At what biaxial strain in the (100) plane does the strain normal to the plane of K2GeSnCl6 (Pm) come to -0.75 % (within 0.10 %)? To find out, we ran PBEsol calculations in VASP. The available settings are -1.5, -0.75, +0.75 and +1.5 %, and no others can be run.

The first run, at +0.75 %, gives -0.48 %. Running +1.5 % next gives -0.99 %. The choice of side comes from the fact that a crystal that is stretched in a plane usually gets thinner across it, and the value before it was too high. The search ends without a match. The target of -0.75 % lies between the results for +0.75 % and +1.5 %, which are neighbouring settings, but neither result is within the tolerance. The closest is +1.5 % with -0.99 %. A straight line between the two results would reach the target at about +1.15 %.